Screening films that contain manganese for a target maximum atomic spin moment

To find a crystal among 8 films that contain manganese with a maximum atomic spin moment of 4.00 μB (within 0.07 μB), candidates were calculated one after another at the vdW-DF-C09 level using SIESTA. The crystal structures used in these calculations had previously been relaxed at the PBEsol level.

The following table collects the densities of states near the Fermi level of the candidates, which are known from earlier calculations.

```
candidate	crystal structure	film	DOS within 0.2 eV of the Fermi level (states/eV per atom)
MnB(001)	Pnma	6.1 Å	0.79
MnGaNi2(100)	I4/mmm	3.7 Å	0.59
Mn3Ni3Sn2(0001)	–	8 Å, Ni at the surface	0.88
Mn2NiPd(110)	P4/mmm	6.1 Å	0.63
Mn3Fe3Sn2(0001)	–	8 Å, Fe at the surface	0.99
BaMn2P2(101)	I4/mmm	7.2 Å	0.79
MnO(001)	rock salt	17.4 Å	0.49
Mn3Sn(0001)	P6_3/mmc	8.5 Å	1.21
```

The choice among the candidates is guided by earlier results for films that contain manganese, in which a higher density of states near the Fermi level mostly came with a smaller maximum atomic spin moment.

For the first candidate, MnB(001), the calculation gives 2.28 μB.

Since the result falls short of the target, we moved to a lower density of states near the Fermi level and calculated MnGaNi2(100) (0.59 states/eV per atom), obtaining 3.94 μB.

Since this lies within the tolerance, this crystal is the one that was looked for, and two runs were needed in all.